**Identifying a crystal with a chosen band gap among crystals that contain indium**

Which of 12 crystals that contain indium has a band gap of 1.99 eV, within 0.20 eV? We calculate the band gap one candidate at a time with HSEsol in VASP. Prior relaxation of the structures used PBEsol.

Known values of mean atomic mass for the candidates are as follows.

```
candidate      structure  mean atomic mass (u)
Sc2InN3            P-3m1                  41.1
Pr3InO             Pm-3m                 110.7
YbIn2Sb2           P-3m1                 129.2
AlInCu2O4          P-3m1                  41.6
In3AsPN             P3m1                  77.4
GaIn2As3              Cc                  87.4
GaInSb2               Pm                 107.0
InBr                Cmcm                  97.4
InSbTe2S             R3m                 104.8
Sc2GaInSi4O14         C2                  27.8
In5CuSe8           P-42m                  90.7
ScInO3               R-3                  41.6
```

Among crystals that contain indium, previous calculations indicate that those with a higher mean atomic mass tend to have a smaller band gap. The search uses this trend. Starting with InBr, we obtain a band gap of 0.97 eV. The result falls short of the target. We turn to GaIn2As3, whose mean atomic mass is lower at 87.4 u, and obtain 0.60 eV. The result for GaIn2As3 moved away from the target, against the rule of thumb, so mean atomic mass does not account for everything. Since the value lies below the target, we choose In3AsPN, a crystal with a lower mean atomic mass (77.4 u). It returns 0.00 eV. In3AsPN departs from the rule of thumb, as its result lies further from the target. Factors beyond mean atomic mass play a role. Since the value lies below the target, we choose AlInCu2O4, a crystal with a lower mean atomic mass (41.6 u). It returns 2.03 eV. The search ends with AlInCu2O4, whose result of 2.03 eV matches 1.99 eV after four runs.